The biaxial strain in the (100) plane is sought at which the density of AlGaIn2O6 (Cm) comes to 6.17 g/cm³, to within 0.01 g/cm³. Runs use PBEsol with VASP. The entries for this crystal cover -3.6, -2.4, -1.2 and 0 % and no other settings.

At 0 %, the starting point, the result is 6.04 g/cm³. The value so far is too low. Since stretching a crystal usually lowers its density, the next run uses −1.2 %, which gives 6.11 g/cm³. A linear estimate through the last two points gives about −2.2 %, so the next run is at −2.4 %. It yields 6.17 g/cm³. With this run the target of 6.17 g/cm³ is reached within the tolerance, after three runs in all.